Choice of the strain along [100] under uniaxial stress for a wanted density in GeC (Pm)

For GeC (Pm), a density of 5.65 g/cm³ is wanted, within 0.01 g/cm³. The strain along [100] under uniaxial stress that gives it is found from r2SCAN calculations in VASP. Calculations can be carried out at -1, 0, +1 and +2 %, and at no other settings.

A first run at 0 % gives 5.61 g/cm³.

-1 % is chosen next. The reason is that the current value is too low and stretching a crystal usually lowers its density. The run at -1 % gives 5.65 g/cm³.

With this, the tolerance is met after two runs. No further runs are made.